### Maximum zone-centre phonon frequency without LO shift across crystals that contain gallium

Target: a maximum zone-centre phonon frequency without LO shift of 646.2 cm⁻¹, within 20.0 cm⁻¹. The candidates are 11 crystals that contain gallium. We run PBE calculations in the unnamed plane-wave code, one crystal after another.

Earlier calculations give the bulk modulus of each candidate. The table below lists them.

```
candidate,structure,bulk modulus (GPa)
GaIn4Bi5,I-4m2,31.1
GaInS2,P4/mmm,60.9
Al2GaSb2As,P3m1,52.0
Ga3As2P,P3m1,66.1
AlGaInN3,Cm,157.0
BaCaGa4P4,P-3m1,58.9
AlGa2In2Sb5,R3m,41.5
GaAlN2,Cm,183.3
Ga5InP6,Cm,72.9
Ga2CdSe4,I-4,31.7
Y2ScGaN4,I4/mmm,159.4
```

We pick candidates using earlier results for crystals that contain gallium. In that group, bulk moduli and maximum zone-centre phonon frequencies without LO shift mostly rise together.

Candidate 1 is Ga3As2P. It gives 341.7 cm⁻¹. Too low. We move to a higher bulk modulus and try AlGaInN3 (157.0 GPa). The result is 713.8 cm⁻¹. The result is above the target. The next candidate should have a lower bulk modulus. We take Ga5InP6, whose bulk modulus is 72.9 GPa, and get 365.8 cm⁻¹. After three runs, the search ends without a match. The results point to a bulk modulus between 72.9 GPa and 157.0 GPa for the wanted crystal. No candidate left to try has a bulk modulus in that window. The nearest value came from AlGaInN3, with 713.8 cm⁻¹.